For W7Mo (C2/m), the goal is a volume per atom of 16.21 Å³ within 0.01 Å³, and SevenNet-l3i5 calculations in SevenNet are used to find the strain along [010] under uniaxial stress that achieves it. Because the runs could be performed only at -1.6, -0.8, 0, +0.8 and +1.6 %, the search for the wanted value is restricted to these settings.

At 0 %, the initial run gives 16.18 Å³. The value so far was too low. Because stretching a crystal usually gives it more volume, the next run used +1.6 %, which gave 16.24 Å³. A straight line through the last two runs reaches the target at about +0.80 %. The nearest available setting is +0.8 %, which gives 16.21 Å³. The result falls within the tolerance, which ends the search after three runs.